Finding the strain along [0001] under uniaxial stress that gives MgCN2 (R-3m) the wanted minimum direct gap

I looked for the strain along [0001] under uniaxial stress at which MgCN2 (R-3m) has a minimum direct gap of 5.20 eV, within 0.01 eV. The runs used r2SCAN in the unnamed code. Keep in mind that the settings are limited to -3, -2, -1 and 0 %.

First I tried −2 %. The result was 5.09 eV. That was below the target, and one run can't show the direction. A second run at −3 % gave 5.03 eV. A linear estimate from the last two runs puts the target near −0.2 %. I used 0 %, the closest setting available. The result was 5.20 eV. This lies within the tolerance of the target. The search took three runs.